Using GPAW with HSE06@PBE, we go through 13 single layers, one at a time, to find an electron affinity of 4.766 eV within 0.080 eV. The geometries used here come from an earlier relaxation with PBEsol.

Earlier work has given us the band gap for all candidates, shown in the following table.

<table>
<tr><th>candidate</th><th>band gap (eV)</th></tr>
<tr><td>BiSb3TeSe5</td><td>1.0</td></tr>
<tr><td>Hf3Se5S</td><td>1.7</td></tr>
<tr><td>AlHS2</td><td>2.9</td></tr>
<tr><td>W3MoSe8</td><td>2.1</td></tr>
<tr><td>In2Cd2O5</td><td>2.0</td></tr>
<tr><td>TaNbSe2S2I4</td><td>2.2</td></tr>
<tr><td>Hf4SeS7</td><td>1.9</td></tr>
<tr><td>PbP</td><td>1.0</td></tr>
<tr><td>Pt2Se3S</td><td>2.0</td></tr>
<tr><td>Ga3Tl3Se4S2</td><td>2.0</td></tr>
<tr><td>HfSnO3</td><td>4.7</td></tr>
<tr><td>SiP</td><td>2.6</td></tr>
<tr><td>GeBr2</td><td>3.1</td></tr>
</table>

We let earlier results for single layers guide the choice. In those, the ones with a larger band gap mostly have a smaller electron affinity.

1. The first candidate is Ga3Tl3Se4S2, with an electron affinity of 4.331 eV.
2. With the result below the target, the next choice is Hf4SeS7, which has a smaller band gap of 1.9 eV. Its result is 4.789 eV.

That matches the target of 4.766 eV, so this is the crystal we were looking for, found after two runs.